Which of the 13 crystals that contain hydrogen has an electronic permittivity within 0.10 of 3.55? I calculated the candidates in turn with PBEsol, using VASP.

The minimum direct gap of each candidate is known from earlier calculations and is listed below.

```
candidate          minimum direct gap (eV)
AlH3 (Pnnm)                            3.2
MgZnFeH6 (F-43m)                       1.9
NaBH4 (P4_2/nmc)                       6.1
LiTeH (Pmc2_1)                         1.9
KPH2SeO3 (Cm)                          3.9
CaH2 (Pnma)                            3.6
LiHSe (Pmc2_1)                         2.5
K3ZnH5 (I4/mcm)                        3.6
NaPTeH2O3 (Cm)                         2.9
Mg3PH3 (Pm-3m)                         2.5
CsHF2 (I4/mcm)                         6.6
K6ZnCdH10 (I-42m)                      3.5
Li2HCl (R-3m)                          3.9
```

The choice of the next candidate is guided by earlier results for crystals that contain hydrogen, in which a larger minimum direct gap mostly coincided with a lower electronic permittivity.

1. Starting with Mg3PH3, the result is 5.92.
2. Since the result is above the target, I chose a crystal with a larger minimum direct gap, namely NaBH4 (6.1 eV), which gave 2.66.
3. The value is too low. Moving to a smaller minimum direct gap, the next candidate was Li2HCl, with 3.9 eV, and it gave 3.52.

The result agrees with 3.55, which identifies this crystal as the one sought.